The pressure at which the lattice parameter c of RuMoCN (P-6m2) reaches 11.0784 Å, within 0.0020 Å, was sought by calculations at the PBEsol level with VASP 6.6.1. For this search, computations are limited to the settings 0, 2, 4 and 6 GPa.

The starting point was 0 GPa, for which 11.0932 Å was found.
So far the result is too high. It is known that pressure usually shortens the lattice parameters. Accordingly, 4 GPa is chosen as the next setting, and 11.0624 Å is obtained.
According to a straight line through the last two runs, the target lies at about 1.9 GPa. The closest setting available, 2 GPa, gave 11.0775 Å.
This lies within the tolerance, and the search is ended.